Task: find which of 13 crystals that contain nitrogen has a mean nearest-neighbour distance of 1.4559 Å, within 0.0300 Å. Mean nearest-neighbour distance calculated one candidate at a time with r2SCAN+rVV10 in the unnamed code. Mean atomic mass of each candidate, already known:

```
candidate	structure	mean atomic mass (u)
Sc4InBN6	P3m1	32.46
BN	Fmm2	12.41
ZnGeN2	P-6m2	41.51
AlN	zinc blende	20.49
CdCN2	R-3m	38.11
GaB2N3	Fmm2	22.23
CuCNO	Cm	26.39
HfBrN	Pmmn	90.80
AlIn6N7	C2/m	58.14
Y5Sc3In4N12	I-4m2	50.28
ScAlBN3	P3m1	20.79
YSc7In4N12	I4mm	42.96
ScB3N4	Imm2	16.68
```

Guide for the search: in earlier results for crystals that contain nitrogen, mean nearest-neighbour distance mostly rises with mean atomic mass, a higher mean atomic mass going with a larger mean nearest-neighbour distance.

The first candidate, YSc7In4N12, gives 2.2472 Å.

Above target. The next candidate, BN, has a lower mean atomic mass of 12.41 u and returns 1.4431 Å.

This crystal fits. No further candidates checked.